**Thickness of a film with (001) faces needed for a target work function of TiSi2 (Fddd)**

This search varies the thickness of a film with (001) faces for TiSi2 (Fddd). The target work function is 3.987 eV, within 0.010 eV. Each run is a calculation with LDA in GPAW 26.7.0. Calculations can be done at 4.2, 6.3, 8.5 and 10.6 Å and at no other setting.

At 4.2 Å, the first run gives 4.230 eV. The first run used a setting at one end of the range. Its value was too high. Only settings on one side remain. The next run uses 8.5 Å. It gives 3.954 eV.

The target falls between the runs at 4.2 Å and 8.5 Å. The run at 6.3 Å lies between them. It gives 3.981 eV. This is within the tolerance. The search ends.